# Finding the biaxial strain in the (100) plane that gives Ta3NbN4O4 (Cm) a chosen volume per atom

The aim is to find the biaxial strain in the (100) plane for which Ta3NbN4O4 (Cm) has a volume per atom of 13.519 Å³, with a tolerance of 0.020 Å³. Each run is a calculation with r2SCAN in VASP. Keep in mind that runs exist for -3, -2, -1 and 0 % only.

At -3 %, the first run gives 13.144 Å³. The value so far is too low. Since stretching a crystal usually gives it more volume, the next run moves to -2 %, which gives 13.264 Å³.

Drawing a straight line through the last two results, we expect the target at about +0.1 %. The run at 0 %, the nearest setting we can use, gives 13.509 Å³. With this result the target of 13.519 Å³ is met, and the search ends.